Target: a band gap of 1.17 eV, within 0.10 eV, from a pool of 11 crystals of space group Amm2. Each run covers one candidate, using r2SCAN+D3(BJ)-ATM in the unnamed code. Below, each candidate is listed with its volume per atom from earlier calculations.

```
candidate,volume per atom (Å³)
Al4SbAs2P,23.574
GaIn3BiAs3,29.034
GaAl3As4,22.608
Ga3InSb3As,28.555
NaLaZr2O6,13.967
KNaY4Cu2S8,21.853
Ga4SbAs2P,23.327
AlGa2InSb4,30.158
Ba2TiSnO6,13.517
AlGa2InP4,21.423
AlCuTe2,25.191
```

Among crystals of space group Amm2, a larger volume per atom has mostly gone with a smaller band gap in earlier results, and the search uses this as a guide.

Starting from Al4SbAs2P, the calculated band gap is 1.05 eV.

Below target, so we choose a smaller volume per atom. Ga4SbAs2P (23.327 Å³) gives 0.23 eV.

This run on Ga4SbAs2P went the wrong way, showing that volume per atom is not the only factor. We continue the search. With the result too low, we turn to AlGa2InP4, which has a smaller volume per atom (21.423 Å³). Result: 1.46 eV.

The linear estimate from the last two results is a volume per atom of about 21.872 Å³. KNaY4Cu2S8, with 21.853 Å³, is nearest among those left and gives 1.15 eV.

Here the search ends, since this is the crystal that was looked for.